This search fixes the share of Ge replaced by Sn for which SiGe3O8 (Pmmm) reaches a lattice parameter b of 6.417 Å, give or take 0.002 Å. Calculations: PBE, VASP 6.6.1. The only settings we can calculate are 0, 33.3, 66.7 and 100 %.

At 33.3 % the calculation returns 6.413 Å. Below target, direction unknown. Second run at 100 %: 6.588 Å. Since the results at 33.3 % and 100 % bracket the target, we try 66.7 %, which lies in between, and get 6.424 Å. Neither 33.3 % nor 66.7 % gives a result within the tolerance of the target value, although 6.417 Å lies between them and the two settings are neighbours. 33.3 % is closer, at 6.413 Å. Drawing a straight line between the two results, the target falls at about 45 %.